Calculations with LAMMPS 22 Jul 2025 at the rigid-ion Morse level were used to find the pressure for which the lattice parameter a of Li2O (antifluorite) lies within 0.004 Å of 4.590 Å. Only a fixed set of settings could be run, namely 0, 2, 4 and 8 GPa.

I began at 4 GPa, which gave 4.579 Å.

It is known that pressure usually shortens the lattice parameters. Because the current value was too low, this pointed to 2 GPa as the next setting, and the run there gave 4.600 Å.

The search ended without a match. The target of 4.590 Å falls between the results for the neighbouring settings 2 GPa and 4 GPa, but both lie outside the tolerance. I report 2 GPa as the closest, at 4.600 Å, and linear interpolation places the target near 3.0 GPa.